# Tuning the minimum direct gap of MoSe2 (R3m) by number of layers

Goal: find the number of layers at which MoSe2 (R3m) has a minimum direct gap of 1.57 eV, within 0.02 eV. We use LDA calculations in VASP 6.6.1. The crystal structures were relaxed with PBE+D3(BJ) before these calculations. The data set covers 1, 2, 3 and 5 layers and no other settings.

At 2 layers, the first run gives 1.49 eV. The result is below the target. A second run at 3 layers shows the direction. It gives 1.41 eV. The last step went the wrong way. The next run is at 1 layer, on the other side. It gives 1.56 eV. The target is met at 1 layer, with 1.56 eV, after three runs.